This search identifies, among 14 crystals that contain zinc, a crystal whose formation energy equals -0.4396 eV/atom within 0.0900 eV/atom, calculating one candidate at a time (PBEsol+D3(BJ), SIESTA 5.4.2). Earlier calculations give the volume per atom of each candidate:

| candidate | structure | volume per atom (Å³) |
|---|---|---|
| Zn2SeS | F-43m | 20.77 |
| Zn2SeS | Ima2 | 20.75 |
| Mg4ZnO5 | Immm | 9.31 |
| Zn2AsBr | R3m | 23.83 |
| Zn6Cd2SeS7 | Cm | 20.69 |
| Zn6P3Br2Cl | P31m | 22.06 |
| ZnIn2S4 | spinel | 21.13 |
| ZnSiO3 | R-3 | 8.87 |
| Zn5SeS4 | I-4m2 | 19.68 |
| Mg2ZnCdSe4 | P3m1 | 25.40 |
| ZnAlAsSe | R3m | 22.44 |
| Zn3HgSe2S2 | Pmm2 | 22.03 |
| Zn2PBr | P3m1 | 22.47 |
| MgZnO2 | P3m1 | 11.68 |

Guided by earlier results, in which crystals that contain zinc with a larger volume per atom mostly show a higher formation energy, the search proceeds accordingly. We start with Zn6Cd2SeS7, whose formation energy comes out as -0.7404 eV/atom. Since the value lies below the target, we turn to Zn2PBr, whose volume per atom is larger at 22.47 Å³. It gives -0.2525 eV/atom. From a straight line through the last two points, the target lies at a volume per atom near 21.79 Å³. We calculate Zn3HgSe2S2 (22.03 Å³) and obtain -0.5495 eV/atom. The result falls short of the target. Next is ZnAlAsSe, with a larger volume per atom of 22.44 Å³, which yields -0.4479 eV/atom. This crystal is the one sought, and the search ends.